## Search among films with (11-20) faces that contain sulfur for a target electron affinity

Objective: an electron affinity of 4.13 eV ± 0.08 eV among 10 films with (11-20) faces that contain sulfur. Method: PW91 in GPAW 26.7.0, one candidate per run. Structures used here come from an earlier relaxation with PBE. The candidates and their band gaps, as obtained in earlier calculations, are listed here.

```json
[
  {"candidate": "Mg2SeS(11-20)", "crystal structure": "P3m1", "film": "10.4 Å", "band gap (eV)": 3.02},
  {"candidate": "MgCdS2(11-20)", "crystal structure": "P3m1", "film": "8.2 Å", "band gap (eV)": 2.43},
  {"candidate": "Ga2S3(11-20)", "crystal structure": "R-3c", "film": "9.3 Å", "band gap (eV)": 0.66},
  {"candidate": "MgHgS2(11-20)", "crystal structure": "R3m", "film": "8.3 Å", "band gap (eV)": 1.72},
  {"candidate": "GaInS3(11-20)", "crystal structure": "R3c", "film": "9.7 Å", "band gap (eV)": 0.92},
  {"candidate": "SnPbTeS(11-20)", "crystal structure": "R3m", "film": "8.8 Å", "band gap (eV)": 0.95},
  {"candidate": "MgZn3Se2S2(11-20)", "crystal structure": "P3m1", "film": "6.0 Å", "band gap (eV)": 2.41},
  {"candidate": "AgBiS2(11-20)", "crystal structure": "R-3m", "film": "4.0 Å", "band gap (eV)": 1.38},
  {"candidate": "CdS(11-20)", "crystal structure": "wurtzite", "film": "10.5 Å", "band gap (eV)": 1.66},
  {"candidate": "ZnCdSeS(11-20)", "crystal structure": "P3m1", "film": "8.2 Å", "band gap (eV)": 1.91}
]
```

Among films with (11-20) faces that contain sulfur, a larger band gap has mostly gone with a smaller electron affinity in earlier results, and the search uses this to choose the next candidate.

Run 1: GaInS3(11-20), 5.41 eV. This is too high, so a crystal with a larger band gap is next: ZnCdSeS(11-20), with 1.91 eV. It gives 4.17 eV. This crystal meets the target, and no further candidates need to be checked.